The task is to find, among 14 crystals that contain tellurium, one whose density equals 4.33 g/cm³ to within 0.10 g/cm³. Candidates are calculated one after another with CHGNet 0.3.0, using the chgnet package. As a guide, the following table gives the mean atomic mass of each crystal, already known.

| candidate | mean atomic mass (u) |
|---|---|
| HfTe2 (Fd-3m) | 144.6 |
| Zn2Hg2Te2SeS (P3m1) | 112.3 |
| Al2Te3 (R-3c) | 87.4 |
| Cd2TeSe (R3m) | 107.8 |
| Sn3Te2Se (P-3m1) | 115.1 |
| ZrTe (NiAs type) | 109.4 |
| Ga2GeTe4 (I-4m2) | 103.2 |
| Zn2BeTeSe2 (P3m1) | 70.9 |
| SnTe (rock salt) | 123.2 |
| Mg3TeO6 (R-3) | 29.7 |
| Ba2TeSe (P4/nmm) | 120.3 |
| ZnPbTe2 (R-3m) | 131.9 |
| ZnCu2SnTe3S (P1) | 90.8 |
| Pb2TeS (P4/nmm) | 143.5 |

In crystals that contain tellurium, as earlier calculations show, a higher mean atomic mass mostly coincides with a higher density. The search takes this tendency as its guide. Calculated first, Zn2BeTeSe2 has a density of 5.09 g/cm³. Since the value is too high, the next candidate should have a lower mean atomic mass. Mg3TeO6, with 29.7 u, gives 4.32 g/cm³. This crystal is therefore the one sought, and the search ends here.